Our goal is a maximum atomic spin moment of 3.63 μB for BaY2MnO5 (Immm), within 0.01 μB, and the setting we can change is the strain along [100] under uniaxial stress. We find it by running PBEsol calculations in GPAW 26.7.0. Before we look for an answer, keep in mind that calculations can only be run at a fixed set of settings, namely -1.6, -0.8, 0, +0.8 and +1.6 %.

We begin at 0 %. This first run gives 3.71 μB. The result is higher than we want, but one run cannot tell us the direction to take. We therefore make a second run at +0.8 %, which gives 3.73 μB.

That step moved us away from the target. So we turn around and try −0.8 %, on the other side, which gives 3.68 μB. A linear estimate from the last two runs puts the target at about −2.40 %. The nearest setting we can use is −1.6 %, which gives 3.63 μB. We have reached 3.63 μB within the tolerance, and the search ends here.